Worked example: tuning the mean nearest-neighbour distance of Si3SnO8 (Cmmm) through the strain along [001] under uniaxial stress

Problem: at which strain along [001] under uniaxial stress does the mean nearest-neighbour distance of Si3SnO8 (Cmmm) reach 1.7945 Å, within 0.0008 Å? We answer this with LDA calculations in GPAW. Calculations are available only at the following settings: -2.4, -1.6, -0.8 and 0 %.

To start, we try 0 %, which gives 1.8005 Å. So far the result is too high. We know that stretching a crystal usually moves its atoms apart. Following that, the next run uses -1.6 % and yields 1.7920 Å. Drawing a straight line through the last two points gives an estimate of about -1.13 %. We run the nearest setting, -0.8 %, and get 1.7962 Å. The settings -1.6 % and -0.8 % are neighbours, and the target of 1.7945 Å lies between their results, yet neither result is close enough. The nearer one is -0.8 %, with 1.7962 Å. A straight line between the two results reaches the target at about -1.12 %.